### Selecting from crystals of the NiAs type by Young's modulus

This example searches 12 crystals of the NiAs type for a Young's modulus of 28.24 GPa, within 5.00 GPa. Using the unnamed code with r2SCAN, we calculate the candidates one by one. Earlier calculations already give the volume per atom of each candidate, as listed in the table below.

```
candidate  volume per atom (Å³)
AlRh                     13.864
PdGe                     16.841
InSn                     28.964
LaAs                     30.656
NiGe                     13.755
ZrSe                     19.986
SiGe                     17.799
NbAs                     17.824
RhPb                     20.608
SiPb                     25.083
AuSn                     22.996
ScS                      18.022
```

Earlier results for crystals of the NiAs type show that those with a larger volume per atom mostly have a lower Young's modulus, and this guides the choice of candidates. The search starts with ScS, which gives 166.48 GPa. This is too high, so a crystal with a larger volume per atom comes next: InSn, with 28.964 Å³. It gives 30.02 GPa. This matches the target within the tolerance, so this crystal is the one we were looking for.